Among 17 crystals that contain aluminium, is there one whose estimated Vickers hardness comes to 3.61 GPa, within 0.30 GPa? The estimated Vickers hardness of each candidate is worked out in turn, using PBE in the unnamed plane-wave code.

The table that follows sets out the bulk modulus for each candidate, taken from earlier calculations.

```
candidate       structure  bulk modulus (GPa)
GaAlSb2             P-4m2                47.2
AlGa2As2P              Pm                68.1
Al2GaInSb4          P-4m2                44.6
Al2Ga2SbAs2P           P2                61.8
Al2Ga4As3P3            Cm                70.3
AlGa2In2Sb5           R3m                41.5
Al2AsP               P3m1                74.5
AlInP2               P3m1                69.8
GaAlSb2            Pmn2_1                47.2
AlGa2InSbAs3           Cm                52.8
GaAlN2              P-4m2               182.7
AlSb          zinc blende                49.3
AlIn5SbAs3P2           P1                51.5
Al3InSb2P2             Cm                58.3
GaAlP2              P-4m2                79.8
InAlSb2               R3m                42.0
Al2GaB3P6              Cm               102.5
```

Among crystals that contain aluminium, a higher bulk modulus has usually gone hand in hand with a higher estimated Vickers hardness. That pattern steers the search.

Beginning with GaAlP2, we obtain an estimated Vickers hardness of 7.38 GPa.

Too high, so we turn to a lower bulk modulus, choosing AlGa2In2Sb5 (41.5 GPa), which gives 3.50 GPa.

That settles it: this is the crystal that meets the target of 3.61 GPa.